We search 10 sheets that contain tellurium for one with a minimum direct gap of 1.126 eV (to within 0.030 eV), calculating candidates one by one with LDA in CP2K 2026.2.

Earlier calculations provide the following mean nearest-neighbour distances for the candidates.

| candidate | form | mean nearest-neighbour distance (Å) |
|---|---|---|
| SnSb2Te2Se2 | single layer | 2.90 |
| Al4TeSeS2 | single layer | 2.36 |
| BiSbTe2S | 2 layers | 2.92 |
| InGeSbTe4 | single layer | 2.92 |
| GeBiSbTe4 | 2 layers | 2.98 |
| Ga5InTe6 | 2 layers | 2.55 |
| InSbTe3 | single layer | 2.95 |
| ScBiTe2Se | single layer | 2.85 |
| GaTe | 3 layers | 2.53 |
| ScGeSbTe4 | single layer | 2.89 |

In earlier results for sheets that contain tellurium, candidates with a larger mean nearest-neighbour distance were mostly those with a smaller minimum direct gap. This informs which one we try next.

1. InGeSbTe4 comes first, and its minimum direct gap is 0.689 eV.
2. The value is too low, and GaTe, having a smaller mean nearest-neighbour distance of 2.53 Å, is therefore examined. It gives 1.107 eV.

This crystal is the one we were looking for, and the search ends here after two runs.